Biaxial strain in the (0001) plane needed for a chosen strain normal to the plane in SiGe6Sn3 (R3m)

Question: at which biaxial strain in the (0001) plane does the strain normal to the plane of SiGe6Sn3 (R3m) reach −0.741 %, within 0.080 %? We answer this with GFN1-xTB calculations in tblite. Runs are only possible at -1, -0.5, +0.5 and +1 %.

At −0.5 %, the first calculation gives 0.408 %. The last result is too high. The relevant physics is that a crystal that is stretched in a plane usually gets thinner across it. +0.5 % lies on the side this suggests. Its result is −0.386 %. The last two runs suggest, by a straight line, a setting of about +0.95 %. The closest we can use is +1 %. It gives −0.771 %. The result falls within the tolerance. The search is done, with three runs in total.

Here is the full list of runs. The order is the order in which they were made.

\begin{tabular}{lr}
\hline
strain (\%) & normal strain (\%) \\
\hline
-0.5 & 0.408 \\
0.5 & -0.386 \\
1 & -0.771 \\
\hline
\end{tabular}